The question is which of 12 crystals that contain phosphorus has a transverse speed of sound of 4.74 km/s, within 0.10 km/s. We calculate the transverse speed of sound one candidate at a time, with PET-MAD-S 1.6+D3(BJ) in UPET. For each candidate the mean nearest-neighbour distance is known from earlier calculations, and the values are as follows.

| candidate | structure | mean nearest-neighbour distance (Å) |
|---|---|---|
| Al2B3As4P | Cm | 2.122 |
| GaP | wurtzite | 2.346 |
| In4SbAsP2 | Pmm2 | 2.603 |
| Ga4AsP3 | Pm | 2.358 |
| Ga5Sb2P3 | R3m | 2.416 |
| In3As2P | I-4m2 | 2.592 |
| TaNbP2 | P1 | 2.517 |
| In3SbAsP | Imm2 | 2.633 |
| Al2B3As2P3 | Cm | 2.078 |
| Al5As3P2 | I-4m2 | 2.407 |
| GaBP2 | R3m | 2.065 |
| Cu2AgPSe4 | I-42m | 2.335 |

In earlier results for crystals that contain phosphorus, the mean nearest-neighbour distance and the transverse speed of sound mostly move in opposite directions: a larger mean nearest-neighbour distance tends to come with a lower transverse speed of sound. This informs which candidate we take.

For TaNbP2, the first candidate, the transverse speed of sound is 3.39 km/s. That is too low, so we turn to a crystal with a smaller mean nearest-neighbour distance: Cu2AgPSe4, whose mean nearest-neighbour distance is 2.335 Å. It gives 1.85 km/s. The result for Cu2AgPSe4 went against the rule of thumb, away from the target. This shows the mean nearest-neighbour distance is not the whole story, and the search continues. We are below the target, so we move to a smaller mean nearest-neighbour distance and take GaBP2 (2.065 Å). The result is 4.65 km/s. That matches the target of 4.74 km/s, so this crystal is the one sought.